# Finding the pressure that gives InTl2I3 (Cmmm) the wanted band gap

The target is a band gap of 0.299 eV for InTl2I3 (Cmmm), within 0.050 eV. I varied the pressure and calculated each setting with WC in PySCF. Before these calculations, the structures were relaxed with PBEsol. The runs are limited to 0, 1.5, 3 and 4.5 GPa.

I started at 0 GPa. That gives 0.771 eV.

My first run sat at the very end of the available settings. Its value came out too high. So the search can only move in one direction. I ran 3 GPa next. The result is 0.183 eV.

The target is bracketed by 0 GPa and 3 GPa. A run at 1.5 GPa, between the two, gives 0.455 eV.

I ran out of settings to try. The target of 0.299 eV is bracketed by 1.5 GPa and 3 GPa, which sit next to each other. Neither result is close enough. The best available is 3 GPa, at 0.183 eV. Drawing a straight line between the two results, the target would fall at about 2.4 GPa.